**Search among crystals that contain ruthenium for a prescribed formation energy**

PBE+U calculations in VASP 6.6.1 are used to identify, among 16 crystals that contain ruthenium, a crystal whose formation energy equals -1.74 eV/atom within 0.10 eV/atom. One candidate is calculated at a time. The volume per atom of each candidate, as known from earlier calculations, is listed in the following table.

| candidate | structure | volume per atom (Å³) |
|---|---|---|
| Gd2Tl9Ru3 | Cmcm | 23.60 |
| Ba3FeRu2O9 | P6_3/mmc | 13.58 |
| EuMg7FeRu4 | Imm2 | 18.37 |
| Eu3Al2Ru6 | Im-3m | 18.50 |
| Gd2AlRu2 | Cmce | 20.71 |
| Gd2AlRu | P6_3cm | 22.80 |
| Gd3Sc8Ru4 | Fm-3m | 21.55 |
| CrRuO4 | Pc | 10.56 |
| GdAl10Ru2 | Cmcm | 16.47 |
| Gd5Be2Ru3 | I2_13 | 21.33 |
| EuEr2Ga3Ru2 | Cmcm | 21.09 |
| V2Ru2O7 | Fd-3m | 10.55 |
| Eu2Ru5Si9 | I4/mmm | 15.31 |
| Ba3CrRu2O9 | P6_3/mmc | 13.51 |
| Gd2LuRu4Ge4 | Immm | 18.27 |
| Sm2NiRuO6 | P2_1/c | 12.00 |

Among crystals that contain ruthenium, a higher formation energy has mostly been found together with a larger volume per atom in earlier work. The selection is guided accordingly.

A value of -0.36 eV/atom is obtained for Gd2AlRu, the first candidate. Since this result is too high, a crystal with a smaller volume per atom is selected next: Eu2Ru5Si9, with 15.31 Å³, which gives -0.33 eV/atom. The result for Eu2Ru5Si9 moves away from the target, contrary to the rule of thumb, indicating that volume per atom alone does not determine the outcome. The search is continued. A smaller volume per atom is sought next because the value is too high, and V2Ru2O7, with a volume per atom of 10.55 Å³, gives -1.82 eV/atom. This crystal is therefore the one sought, and the search was ended after three runs.